# Setting the mean nearest-neighbour distance of Sr2TiO4 (I4/mmm) by variation of pressure

Target: mean nearest-neighbour distance of Sr2TiO4 (I4/mmm) equal to 2.0885 Å, within 0.0020 Å. The pressure needed is found from PBEsol calculations in VASP 6.6.1. Runs are possible only at the following settings: 0, 2, 4, 6 and 8 GPa.

The search begins at 0 GPa, which gives 2.0999 Å. The value so far is too high. Since pressure usually brings the atoms closer together, the next setting was taken on the side this indicates: 2 GPa, which gave 2.0895 Å. The value is within the tolerance, and the search was stopped here, after two runs.